Using PET-OMAD-S in UPET 0.3.1, I calculate the density of one candidate at a time, looking among 12 crystals that contain silicon for a value of 5.9 g/cm³ within 0.2 g/cm³. Each candidate's mean atomic mass is known in advance. The table gives it.

```
candidate	structure	mean atomic mass (u)
VSiC2	P6_3mc	25.8
Si5Ge3	P-4m2	44.8
NbW2Si6	C2/m	69.9
NbW3Si7Ge	I4mm	76.1
Si3Sn2C5	R3m	38.2
TiMoSi	Fmmm	57.3
Zr3TaSi2Ge2	Fmmm	82.0
Ti2NbVSi8	Amm2	38.7
TiNbSi2C4	P3m1	30.6
CaSiGe	R3m	46.9
SiGe11	P3m1	68.9
ZrVSi	P4/nmm	56.8
```

Earlier results for crystals that contain silicon show that those with a higher mean atomic mass mostly have a higher density. I use this to guide the choice.

1. I start with CaSiGe, which gives 3.5 g/cm³.
2. Since the value falls short, I move to a higher mean atomic mass and choose NbW2Si6 (69.9 u). The result is 8.5 g/cm³.
3. Fitting a straight line to the last two results gives a mean atomic mass of about 57.9 u. The nearest candidate left is TiMoSi, at 57.3 u, which gives 6.6 g/cm³.
4. The linear estimate from the last two runs is a mean atomic mass near 52.7 u. The closest remaining candidate is ZrVSi, at 56.8 u. It gives 5.9 g/cm³.

The result is close enough to 5.9 g/cm³. I take this crystal as the answer.